Which biaxial strain in the (0001) plane brings LaHg2 (P6/mmm) to the target Fermi velocity?

The aim is to find the biaxial strain in the (0001) plane at which LaHg2 (P6/mmm) reaches a Fermi velocity of 5.714 ×10⁵ m/s, to within 0.040 ×10⁵ m/s. We use PBEsol calculations, run in CP2K. We can only run the calculation at -3, -2, -1 and 0 %.

We start at −3 %, which gives 4.878 ×10⁵ m/s. A first run at the outermost setting gave a value that was too low. The only way to go from there is toward the other end, so we tried −1 % next and got 5.557 ×10⁵ m/s.

The last step helped but did not go far enough, so we move on to 0 %. The result there is 5.735 ×10⁵ m/s. That is inside the tolerance for a target of 5.714 ×10⁵ m/s, so we stop after three runs. If we interpolate between the runs, the value of exactly 5.714 ×10⁵ m/s lies at about −0.12 %.